The task is to locate the thickness of a film with (101) faces for which the density of states near the Fermi level of FePt (P4/mmm) equals 0.964 states/eV per atom, with a tolerance of 0.006 states/eV per atom. All runs use PBEsol in GPAW. Because the runs were restricted to 4.4, 6.5, 8.7 and 10.9 Å, intermediate settings are not considered here.

The first run, at 8.7 Å, gives 0.917 states/eV per atom. Too low a value after one run leaves the direction open, so 6.5 Å is tried next and gives 0.919 states/eV per atom. The direction of the last step was correct, but the target was not reached. Continuing to 4.4 Å gives 0.966 states/eV per atom. The result is close enough to the target value of 0.964 states/eV per atom, so the search ends after three runs.